I wanted to find the pressure at which the density of Cu2AgSn (R-3m) reaches 9.397 g/cm³, within 0.020 g/cm³, using r2SCAN calculations in VASP. In this setup, runs are possible only at 0, 1.5, 3 and 4.5 GPa.

The first run, at 0 GPa, gave 9.286 g/cm³. At this point the result is too low. I know that pressure raises the density, so the next setting to try is 3 GPa. It gave 9.528 g/cm³. The linear estimate from the two latest runs is 1.4 GPa. Taking the nearest setting, 1.5 GPa, I obtained 9.410 g/cm³. The result lies within the tolerance of the target, so no further runs are needed.